Locating the pressure at which Sr2ZnWO6 (Fm-3m) reaches a set minimum direct gap

We search for the pressure that brings the minimum direct gap of Sr2ZnWO6 (Fm-3m) to 4.958 eV, allowing 0.006 eV, using HSE06@PBE in GPAW. All crystals entered the calculations in structures previously relaxed with PBE. The setting can take the values 0, 2, 4 and 8 GPa, and runs at intermediate settings are not possible.

The first run, at 0 GPa, gives 4.849 eV.

Run one was made at the edge of the available settings. Its value was too low, which leaves settings on one side only. Setting 2 GPa comes next and gives 4.879 eV.

A linear estimate from the last two runs puts the target near 7.3 GPa. We run at 8 GPa, the closest available setting, and obtain 4.960 eV.

That meets the target of 4.958 eV within the tolerance. The search ends after three runs.

Below, the runs described above are listed in the sequence in which they were made.

```
pressure (GPa),minimum direct gap (eV)
0,4.849
2,4.879
8,4.960
```